We search 14 crystals that contain sulfur for a minimum direct gap of 1.788 eV within 0.050 eV, running PBE+D2 in Quantum ESPRESSO on one candidate after another. The crystal structures come from an earlier relaxation with PBE+D3(BJ). Below, the table shows the mean atomic mass already available for all candidates.

```
candidate,mean atomic mass (u)
In2SeS (P6_3mc),85
SbSI (Pnma),94
SnS2 (P6_3mc),61
SnS2 (CdI2 type),61
Ga4Se3S (P3m1),68
In2SeS (P2_1/m),85
SiS2 (Ibam),31
In4Se3S (P3m1),91
Sb2TeSeS (R3m),96
ZrS2 (P4_2/nmc),52
SbSBr (Pnma),78
As2S3 (P-1),49
Mo4Se3S5 (Cm),65
In2SeS (P-3m1),85
```

Within crystals that contain sulfur, a higher mean atomic mass mostly means a smaller minimum direct gap, as earlier results show. This trend steers the selection.

First, ZrS2 yields 0.871 eV. The result falls short of the target. We move to a lower mean atomic mass and take SiS2 (31 u), which yields 2.974 eV. Fitting a straight line to the last two points gives a mean atomic mass of roughly 43 u. Of the remaining crystals, As2S3 comes closest at 49 u. It yields 1.806 eV. That result matches the target within the tolerance, and this crystal is the one the search looks for.